# Finding a target shear modulus among crystals of space group Pm

Our goal is a shear modulus of 70.41 GPa, within 3.00 GPa, among 13 crystals of space group Pm. We compute the shear modulus of one candidate after another with PET-OMat-S in UPET 0.3.1.

The next table collects the mean nearest-neighbour distance for each candidate, as found in earlier calculations.

| candidate | mean nearest-neighbour distance (Å) |
|---|---|
| Al2GaSb2As | 2.582 |
| Mg4TeSe2S | 2.558 |
| Ni3PdGe4 | 2.400 |
| Ti2Pt2Si3Ge | 2.509 |
| Sc2AlGa4InAs8 | 2.519 |
| Ta3Nb2VN6 | 2.183 |
| Y2Al3Ga3N8 | 1.964 |
| AlGaPN | 2.060 |
| Si5PbN8 | 1.771 |
| Co2Ni4PtIrSi8 | 2.319 |
| Nb3CoNi4Si4 | 2.376 |
| AlGa2As3 | 2.486 |
| Pd2PtWSi4 | 2.493 |

Earlier results for crystals of space group Pm show that those with a larger mean nearest-neighbour distance mostly have a lower shear modulus. We use this to guide the choice.

For Si5PbN8, our first candidate, the shear modulus is 90.74 GPa. Too high. A larger mean nearest-neighbour distance should help, so we try Y2Al3Ga3N8 (1.964 Å) and get 68.52 GPa. With this crystal the search is complete after two runs, since it is the one we are looking for.